# Co3Pt2Si10 (I4/mmm): choosing the biaxial strain in the (100) plane to reach a given volume per atom

Calculations with VASP 6.6.1 at the PBEsol level were used to find the biaxial strain in the (100) plane for which the volume per atom of Co3Pt2Si10 (I4/mmm) lies within 0.010 Å³ of 13.600 Å³. Only a fixed set of settings could be run, namely -1.5, -1, -0.5 and 0 %.

A first run at 0 % resulted in 13.743 Å³. The last result was too high, and because stretching a crystal usually gives it more volume, the following run used -0.5 %. It returned 13.671 Å³. A straight line through the last two runs reaches the target at about -0.99 %. The nearest available setting is -1 %, and it gave 13.600 Å³. This is within the tolerance, so the search ended there after three runs.